The band gap of ZrHf3S8 (C2/m) and the biaxial strain in the (100) plane that delivers it

The aim here is to find the biaxial strain in the (100) plane at which ZrHf3S8 (C2/m) has a band gap of 0.75 eV, give or take 0.01 eV, using calculations with vdW-DF-C09 in SIESTA. The structures used here come from an earlier relaxation with PBE+D3(BJ), a different method from the one used for the values. Only certain settings are open to the calculations here, namely -1.5, 0, +1.5 and +3 %.

The first run, at 0 %, gives 0.68 eV. This is below the target, but one run alone cannot say in which direction to move. A second run at +1.5 % gives 0.75 eV. Close enough to the target of 0.75 eV, that result ends the search.